# Tuning the density of In3SbAsP (Imm2) by biaxial strain in the (100) plane

The aim is to find the biaxial strain in the (100) plane that brings the density of In3SbAsP (Imm2) to 5.19 g/cm³, to within 0.01 g/cm³. Each run is a calculation with AM05 in SIESTA. Calculations are available only at -0.75, 0, +0.75 and +1.5 %.

Starting at 0 %, the result is 5.29 g/cm³. The value found up to this point is too high. Stretching a crystal usually lowers its density, so the search moves to +0.75 %, where the result is 5.24 g/cm³. The last two runs, joined by a straight line, point to about +1.50 %. The nearest setting on offer is +1.5 %. It gives 5.19 g/cm³. That is close enough to the target of 5.19 g/cm³, and the search stops here.

The table below lists all of these runs in the order in which they were made.

| strain (%) | density (g/cm³) |
|---|---|
| 0 | 5.29 |
| 0.75 | 5.24 |
| 1.5 | 5.19 |